Calculations with PBE+D3(BJ) in SIESTA are carried out at several settings of biaxial strain in the (001) plane in order to determine where the minimum direct gap of SnPbO2 (P4/nmm) reaches 1.44 eV, within 0.01 eV. The set of admissible settings is restricted to -1.6, -0.8, 0, +0.8 and +1.6 %.

Starting at 0 %, the value obtained is 1.53 eV. This is too high. Since a single run does not show in which direction to move, a second run is made at -1.6 %, giving 1.43 eV. This value agrees with the target of 1.44 eV within the tolerance, so no further run is required. From the runs on either side, the setting that gives exactly 1.44 eV is estimated by interpolation to be about -1.440 %.